Matching a target formation energy among crystals that contain hafnium

Which of 11 crystals that contain hafnium has a formation energy of -0.55 eV/atom, within 0.05 eV/atom? The formation energy is calculated for one candidate at a time, with PET-OMAD-S in UPET 0.3.1. Below, the volume per atom of each candidate is given as found in earlier calculations.

```json
[
  {"candidate": "Rb2Hf2Au2PN3 (Fmm2)", "volume per atom (Å³)": 24.63},
  {"candidate": "HfTaCN (P4/mmm)", "volume per atom (Å³)": 11.18},
  {"candidate": "HfSi2N4 (Pm)", "volume per atom (Å³)": 12.24},
  {"candidate": "Hf2Nb3N5 (R-3m)", "volume per atom (Å³)": 10.82},
  {"candidate": "HfGaAu (P-6m2)", "volume per atom (Å³)": 17.67},
  {"candidate": "HfTa4C5 (C2/m)", "volume per atom (Å³)": 11.15},
  {"candidate": "Y4HfN5 (I4/m)", "volume per atom (Å³)": 13.53},
  {"candidate": "YHf2Nb (Pmm2)", "volume per atom (Å³)": 22.30},
  {"candidate": "Sr2Hf2Pb2Bi (Cc)", "volume per atom (Å³)": 29.17},
  {"candidate": "Zr2HfTa3N6 (P-62m)", "volume per atom (Å³)": 10.96},
  {"candidate": "Hf2NbN2 (R3m)", "volume per atom (Å³)": 13.09}
]
```

Earlier results indicate that, for crystals that contain hafnium, the formation energy is mostly higher where the volume per atom is larger. The choice of candidates follows this pattern. For HfTa4C5, the first candidate, the calculated formation energy is -0.78 eV/atom. Too low. A larger volume per atom should help, so Y4HfN5 (13.53 Å³) comes next and yields -1.92 eV/atom. Contrary to the rule of thumb, Y4HfN5 took the value further from the target. The volume per atom is clearly not all that counts, and the search continues. To bring the value up, the search moves to a larger volume per atom. With 29.17 Å³, Sr2Hf2Pb2Bi is chosen, and it gives -0.28 eV/atom. A linear estimate based on the last two results points to a volume per atom of about 26.60 Å³, and Rb2Hf2Au2PN3, the nearest remaining candidate at 24.63 Å³, yields -0.53 eV/atom. After four runs, the answer is Rb2Hf2Au2PN3, whose value of -0.53 eV/atom agrees with the target of -0.55 eV/atom.